Finding a crystal with a given mean nearest-neighbour distance among crystals that contain fluorine

This page records a search among 15 crystals that contain fluorine for a mean nearest-neighbour distance of 2.01 Å, with a tolerance of 0.03 Å. Each candidate is calculated in turn with CHGNet 0.3.0+D3(BJ) in the chgnet package. The table below gives the mean atomic mass of each candidate, which is already known.

```
candidate,structure,mean atomic mass (u)
CsPbF3,cubic perovskite,79.42
KMnTlF4,I4mm,53.49
Cs2LiMoF6,Fm-3m,48.27
AsF5,I4/m,28.32
NaZnF3,Pnma,29.07
NbF5,I4/m,31.32
GdOF,R-3m,64.08
RbCdF3,cubic perovskite,50.97
H4NF,P6_3mc,6.17
CrF2,P2_1/c,30.00
InF3,ReO3 type,42.95
RbMnF3,cubic perovskite,39.48
RbNaF2,R-3m,36.61
ScF3,ReO3 type,25.49
Cs4HBr2F,Cmmm,88.93
```

The choice is guided by earlier results for crystals that contain fluorine, in which candidates with a higher mean atomic mass mostly have a larger mean nearest-neighbour distance. A first calculation, for KMnTlF4, yields a mean nearest-neighbour distance of 2.26 Å. This is above the target, so we move to a crystal with a lower mean atomic mass, namely RbMnF3 (39.48 u), which gives 2.31 Å. Against the rule of thumb, RbMnF3 ends up further from the target. The mean atomic mass is therefore only part of the picture, and the search continues. Since the value is too high, a crystal with a lower mean atomic mass comes next. That is ScF3, at 25.49 u, and it yields 2.03 Å. This crystal is the one sought, which ends the search after three runs.